This search looks for a crystal with a lattice parameter a of 3.4280 Å, within 0.0200 Å, among 14 crystals of space group R3m that contain phosphorus. The lattice parameter a is calculated with WC in SIESTA, one candidate at a time. For all candidates, the mean atomic mass is known in advance. It is listed in the following table.

| candidate | mean atomic mass (u) |
|---|---|
| Al2AsP | 39.96 |
| Al7Sb2As2P3 | 48.23 |
| AlSb6As3P4 | 79.01 |
| Al4GaAsP4 | 37.65 |
| GaBAsP | 46.61 |
| ZnGaPS | 49.53 |
| AlGaAsP | 50.65 |
| Al5Sb2P3 | 47.14 |
| AlGa6As3P4 | 56.71 |
| B5Sb2P3 | 39.05 |
| ZnAlPSe | 50.58 |
| Ga5Sb2P3 | 68.51 |
| In4SbP2N | 82.12 |
| In2AsP | 83.88 |

Earlier results for crystals of space group R3m that contain phosphorus show that those with a higher mean atomic mass mostly have a larger lattice parameter a. This guides the choice of candidates.

The search starts with Al5Sb2P3. The result is 4.0765 Å. The value is too high. B5Sb2P3 is calculated next, because its mean atomic mass of 39.05 u is lower. The result is 3.4282 Å. The target of 3.4280 Å is met by this crystal. The search stops after two runs.